The shear modulus of crystals of space group R-3m that contain nitrogen and the search for a target value

In this section I try to find which of 15 crystals of space group R-3m that contain nitrogen has a shear modulus of 19 GPa to within 4 GPa, calculating the shear modulus of one candidate after another with PET-MAD-S 1.6 in UPET.

The following table summarises the formation energy of each candidate as known from earlier calculations.

| candidate | formation energy (eV/atom) |
|---|---|
| Pb2IN | 0.030 |
| Li7Ag2N3 | -0.303 |
| TiNb4C2N3 | -1.056 |
| YScGa2N4 | -1.068 |
| Zr2Nb2C3N | -1.002 |
| Hf5SiN8 | -1.631 |
| Sc4AlN5 | -2.043 |
| ZrNb4C2N3 | -1.049 |
| Li7Au2N3 | -0.398 |
| MgZn3C4N8 | -0.326 |
| ZrCdN2 | -0.966 |
| HfV3N4 | -1.338 |
| Zr4HfN5 | -1.968 |
| ZrNb3N4 | -1.334 |
| HfNb4C2N3 | -1.060 |

For crystals of space group R-3m that contain nitrogen, earlier results indicate that a higher formation energy usually goes together with a lower shear modulus. This helped in deciding which candidate to try.

The first candidate is Sc4AlN5, whose shear modulus comes out as 164 GPa. This is too high, so the next candidate should have a higher formation energy: Li7Ag2N3, with a formation energy of -0.303 eV/atom, which gives 38 GPa. A linear estimate from the last two results places the target near a formation energy of -0.041 eV/atom. Among the candidates left, Pb2IN is closest at 0.030 eV/atom, and its result is 20 GPa. Since this result lies within the tolerance, this crystal is the one being looked for, and the search was complete after three runs.